We look for a crystal among 9 crystals that contain tungsten whose Fermi velocity is 7.41 ×10⁵ m/s, to within 0.10 ×10⁵ m/s. Each candidate is calculated in turn with PBE, using GPAW 26.7.0. These calculations start from structures that had previously been relaxed with PBEsol. The following table lists the candidates together with their known mean atomic mass.

| candidate | mean atomic mass (u) |
|---|---|
| TaW3 (Cmmm) | 183.12 |
| WP (I4_1md) | 107.41 |
| CuW (R-3m) | 123.69 |
| WMoN2 (Pmm2) | 76.95 |
| W3Mo (Cmmm) | 161.87 |
| NbWC2 (Pmm2) | 75.19 |
| TiWC2 (Pmm2) | 63.93 |
| AgW3 (R-3m) | 164.85 |
| ZnAlW2 (P4/mmm) | 115.01 |

The choice of candidates is guided by earlier results for crystals that contain tungsten, in which a higher mean atomic mass mostly came with a higher Fermi velocity.

A first calculation, for AgW3, yields 4.74 ×10⁵ m/s.

This is too low, so a crystal with a higher mean atomic mass is next: TaW3, whose mean atomic mass is 183.12 u. It gives 7.45 ×10⁵ m/s.

This crystal therefore meets the requirement, which completes the search.